A search among crystals with the antifluorite structure for a chosen formation energy

My question here is which of 12 crystals with the antifluorite structure reaches a formation energy of 0.166 eV/atom, with a tolerance of 0.040 eV/atom. I answered it by calculating candidates one after another with vdW-DF-cx in SIESTA.

For each candidate I already have the mean nearest-neighbour distance from previous calculations, which the following table lists.

| candidate | mean nearest-neighbour distance (Å) |
|---|---|
| Mg2Ge | 2.78 |
| Rh2Sb | 2.61 |
| In2Si | 2.91 |
| Li2O | 2.04 |
| In2Ge | 2.97 |
| In2Sn | 3.11 |
| In2Pb | 3.17 |
| Cd2Pb | 3.03 |
| Mg2Sn | 2.95 |
| Mg2Pb | 2.98 |
| In2Bi | 3.23 |
| Rh2P | 2.39 |

My choice is guided by earlier results for crystals with the antifluorite structure, in which those with a larger mean nearest-neighbour distance mostly also show a higher formation energy. A first calculation, for In2Sn, gives 0.062 eV/atom. As the value is too low, I went on to In2Pb, whose mean nearest-neighbour distance of 3.17 Å is larger. The calculation gives 0.169 eV/atom. This is the crystal I was looking for, so the search ends here, after two runs.